Tuning the Sommerfeld coefficient of CoNi7 (Fm-3m) by biaxial strain in the (001) plane

The task is to determine the biaxial strain in the (001) plane that brings the Sommerfeld coefficient of CoNi7 (Fm-3m) to 21.3 mJ/(K²·mol of atoms), allowing a deviation of 0.1 mJ/(K²·mol of atoms). Each run is a PBEsol+DMFT calculation in w2dynamics. These calculations start from structures relaxed with PBEsol. The DMFT results are for the paramagnetic state at 600 K. Consider only -1.5, -1, -0.5 and 0 %, since runs at any other setting are not possible here.

At 0 %, the calculation yields 22.3 mJ/(K²·mol of atoms). At the outermost setting the value is too high. The remaining candidates all lie on one side, and the next is -1 %. This run gives 21.6 mJ/(K²·mol of atoms).

From the last two runs, a linear estimate gives -1.43 %. The run at the nearest setting, -1.5 %, yields 21.1 mJ/(K²·mol of atoms). Result. Between -1.5 % and -1 % there is no further setting, and the target 21.3 mJ/(K²·mol of atoms) lies between their results. Neither is within the tolerance. The best available choice is -1.5 %, which gives 21.1 mJ/(K²·mol of atoms). Interpolating linearly, the target corresponds to about -1.30 %.